## Finding the biaxial strain in the (001) plane at which CdTe (zinc blende) has a desired minimum direct gap

To establish the biaxial strain in the (001) plane at which the minimum direct gap of CdTe (zinc blende) equaled 0.597 eV to within 0.007 eV, a series of PBEsol calculations was run in VASP. Only the settings 0, +0.5, +1 and +1.5 % were available for the calculations.

The starting point was 0 %, with a result of 0.646 eV. An extreme setting was used first, and its result was too high. This left settings on one side only. Of these, +0.5 % was calculated next, with a result of 0.610 eV. Since the last change was in the correct direction but too small, we continued to +1.5 % and obtained 0.543 eV. Since the target fell between the values obtained at +0.5 % and +1.5 %, an intermediate run at +1 % followed and yielded 0.576 eV. No setting satisfied the tolerance. The target of 0.597 eV fell between the results for +0.5 % and +1 %, which are neighbours among the available settings. +0.5 % gave the nearest value, 0.610 eV. A straight-line interpolation between the two results reached the target at about +0.69 %.